Using UPET with PET-OMat-S, we search for the strain along [001] under uniaxial stress that brings the transverse strain of Li5SbO5 (C2/m) to -0.39 % within 0.04 %. The accessible settings are restricted to -3, -1.5, +1.5 and +3 %.

The first run, at -3 %, gives 0.43 %.

The result so far is too high. Given that a crystal that is stretched in one direction usually shrinks across it, -1.5 % is run next and yields 0.21 %.

The last two results, joined by a straight line, meet the target near +2.6 %. At +3 %, the closest available setting, the value is -0.41 %.

This is within tolerance, and the search ends.